### Finding the share of Si replaced by C that gives Si3Ge4Sn3 (Cm) its target volume per atom

For Si3Ge4Sn3 (Cm), we are looking for the share of Si replaced by C that gives a volume per atom of 21.2 Å³ within 0.4 Å³. Each run is a PBE calculation in GPAW 26.7.0. For now, the set of settings we can run is limited to 0, 33.3, 66.7 and 100 %.

At 33.3 %, the starting point, the result is 23.6 Å³.

Since the value is too high and one run can't show the direction, we checked 100 % as well, which gives 19.0 Å³.

The linear estimate from the two most recent runs is about 68 %, so we went to the nearest available setting, 66.7 %. That gives 21.2 Å³.

We are now within the tolerance of the target, so no further runs are needed. In total the search took three runs.